# Finding the strain along [0001] under uniaxial stress that gives ZnS (P3m1) a target band gap

To find the strain along [0001] under uniaxial stress that brings the band gap of ZnS (P3m1) to 2.033 eV (within 0.007 eV), I ran a series of PBEsol calculations with VASP 6.6.1. For this one, runs can be done at -3.6, -2.4, -1.2 and 0 % and nowhere in between.

The run at 0 % is the starting point, and it yields 2.103 eV. Too high on the first try, and that try was already at one end of the range. So the remaining candidates all lie on one side, and the next run uses -1.2 %, giving 2.090 eV. We moved toward the target but didn't reach it, so I continued to -2.4 %, which gives 2.053 eV. From the last two results, a straight line hits the target at roughly -3.0 %. The nearest setting, -3.6 %, gives 2.018 eV. Between -3.6 % and -2.4 % the result passes through 2.033 eV, yet both land outside the tolerance. There is no setting in between to try. Of the two, -3.6 % comes closer, giving 2.018 eV. Interpolating linearly, the target would be reached at roughly -3.1 %.

All of the runs discussed so far, in the sequence they were performed:

| strain (%) | band gap (eV) |
|---|---|
| 0 | 2.103 |
| -1.2 | 2.090 |
| -2.4 | 2.053 |
| -3.6 | 2.018 |